**Finding the biaxial strain in the (001) plane that gives FeNiPdPt (Cmmm) a wanted density**

The question is which biaxial strain in the (001) plane gives FeNiPdPt (Cmmm) a density of 12.78 g/cm³, to within 0.02 g/cm³, and it is answered by PET-OMat-S calculations in UPET. Here the available settings are -0.75, 0, +0.75 and +1.5 %, and results exist for no others.

At 0 %, the first run gives a value of 12.67 g/cm³.

We know that stretching a crystal usually lowers its density. With the value so far too low, this tells us to continue with -0.75 %, and that run yields 12.78 g/cm³. Since this lies within the tolerance of the target value, we stop here, having made two runs in total.